Y2GaInO6 (P-6m2): setting the band gap by pressure

Sought here is the pressure that gives Y2GaInO6 (P-6m2) a band gap of 2.23 eV within 0.01 eV. The values come from PBE in VASP. Runs are possible only at 0, 1.5, 3 and 6 GPa.

The search begins at 3 GPa, with a result of 2.28 eV. One point cannot show which way lowers the value, so a second run is made at 1.5 GPa: 2.23 eV. This falls within the tolerance, so the search for 2.23 eV ends with two runs.